Finding the biaxial strain in the (0001) plane that gives Sc2Ge2Te5 (P-3m1) a set density

For Sc2Ge2Te5 (P-3m1), the biaxial strain in the (0001) plane that gives a density of 5.63 g/cm³, within 0.01 g/cm³, is sought with rVV10 calculations in the unnamed code. Available settings for runs: -3, -2, -1 and 0 %, and none in between.

Starting at 0 % gives 5.41 g/cm³. So far the result is too low, and stretching a crystal usually lowers its density. The search therefore moves to −1 %: 5.48 g/cm³. A straight line through the last two runs reaches the target at about −3.1 %. The nearest available setting, −3 %, gives 5.63 g/cm³. This is within tolerance of the target, 5.63 g/cm³, and the search ends after three runs.

Run log, in the order the calculations were made:

```
strain (%)  density (g/cm³)
0                      5.41
−1                     5.48
−3                     5.63
```